### Picking out a crystal of wanted refractive index from crystals of two elements

We search 8 crystals of two elements for one with a refractive index of 2.315, within 0.010, computing candidates one by one with r2SCAN+D4 in the unnamed code. Geometries were relaxed with r2SCAN before the runs reported here.

The table below lists the band gap for each candidate, as known from earlier calculations.

| candidate | structure | band gap (eV) |
|---|---|---|
| Al2O3 | C2/m | 5.6 |
| Ga2O3 | R-3c | 3.6 |
| Lu2O3 | C2/m | 4.4 |
| CdS | R3m | 1.6 |
| Ga2S3 | Cc | 2.3 |
| Ga2Te5 | I4/m | 1.3 |
| ZnS | P6_3mc | 2.7 |
| ZnS | R3m | 2.8 |

Earlier results for crystals of two elements show that those with a larger band gap mostly have a lower refractive index. This guides the choice of candidates.

First up is Al2O3: 1.732. The value lies below the target. Next is Ga2O3, whose band gap of 3.6 eV is smaller, and it gives 2.002. The linear estimate from the last two results is a band gap of about 1.3 eV. Ga2Te5, with 1.3 eV, is nearest among those left and gives 3.476. A linear estimate based on the last two results gives a band gap of about 3.1 eV. Of the remaining crystals, ZnS (R3m) is closest at 2.8 eV, and its result is 2.322. The search is therefore over: this crystal meets 2.315.